# Adjusting pressure to reach a target volume per atom in BaMg2Sb2 (P-3m1)

This section reports on a search for the pressure at which BaMg2Sb2 (P-3m1) attains a volume per atom of 29.6 Å³, with a tolerance of 0.1 Å³. All runs use PBEsol in Quantum ESPRESSO 7.5. Only the settings 0, 1.5, 3 and 4.5 GPa are open to calculation in the present work.

The initial run was made at 0 GPa and produced 31.6 Å³. It is established that pressure lowers the volume per atom. Given that the value so far is too high, the next setting to examine is 3 GPa, and its result is 29.6 Å³. This value agrees with the target of 29.6 Å³ within the tolerance, and the search ends here.